The question is which of 12 films that contain nickel has a maximum atomic spin moment of 1.0 μB, within 0.1 μB. To answer it, the maximum atomic spin moment is calculated with WC in SIESTA, one candidate after the other. The structures used here come from an earlier relaxation with PBE.

Below, the density of states near the Fermi level of each candidate is given as found in earlier calculations.

| candidate | crystal structure | film | DOS within 0.2 eV of the Fermi level (states/eV per atom) |
|---|---|---|---|
| MnFe2CoNi2(001) | P2/m | 6.1 Å | 0.70 |
| Fe3Ni2(001) | C2/m | 16.5 Å | 0.91 |
| MnNiTe2(10-10) | P-3m1 | 3.5 Å | 0.69 |
| MnAlNiPd(110) | P4mm | 8.3 Å | 0.45 |
| ZnFeNiSn(110) | P4mm | 8.6 Å | 0.55 |
| CoNi3Pd2(010) | Amm2 | 7.5 Å | 1.50 |
| Ni3Pd(111) | Cu3Au type | 6.3 Å | 1.99 |
| Fe2NiPt(110) | Pmmm | 8.6 Å | 0.86 |
| FeNi3(111) | Cu3Au type | 8.2 Å | 0.86 |
| NiPd5(10-10) | P-3m1 | 9.6 Å | 1.80 |
| FeNiB2(010) | Amm2 | 8.7 Å | 0.52 |
| MnNi2Sn(110) | Heusler | 8.6 Å | 0.64 |

For films that contain nickel, earlier results suggest that the density of states near the Fermi level and the maximum atomic spin moment tend to move in opposite directions. Candidates with a higher density of states near the Fermi level are therefore expected to have a smaller maximum atomic spin moment. First in line is CoNi3Pd2(010), with a calculated value of 2.1 μB. This is too high, so a crystal with a higher density of states near the Fermi level is tried next: Ni3Pd(111), whose density of states near the Fermi level is 1.99 states/eV per atom. It gives 0.8 μB. Next comes NiPd5(10-10), whose density of states near the Fermi level of 1.80 states/eV per atom is closest to the linear estimate of 1.91 states/eV per atom. Its result is 1.0 μB. This is the crystal that was sought, and no further candidates need to be checked.